At which biaxial strain in the (0001) plane does the volume per atom of FePd (R-3m) come to 12.84 Å³, within 0.03 Å³? Calculations with PBEsol in GPAW answer this. The set of permitted settings is -3, -2, -1 and 0 %. Runs outside this set are not possible.

Run 1 at 0 %: 13.35 Å³. Status: too high. Because stretching a crystal usually gives it more volume, the search moves to -1 %, which yields 13.18 Å³. The last two runs, joined by a straight line, give an estimate of about -3.0 %. The next run is at -3 %, the nearest setting available, and gives 12.82 Å³. The target of 12.84 Å³ is met within tolerance, and the search stops here.